### Formation energy of Ga2InN3 (Cm) as a function of share of Ga replaced by Sc: locating a target value

This section determines, by PBEsol calculations in VASP, the share of Ga replaced by Sc that brings the formation energy of Ga2InN3 (Cm) to −1.258 eV/atom with a tolerance of 0.040 eV/atom. The set of permitted settings is limited to 0, 25, 50, 75 and 100 %, and any run must use one of these.

Starting at 50 % yields −0.744 eV/atom. Too high so far. A second run, needed to establish the direction, is made at 25 % and returns −0.563 eV/atom. That moved away from the target, so the search turns round to 100 %, giving −1.238 eV/atom. The result is within tolerance, which concludes the search.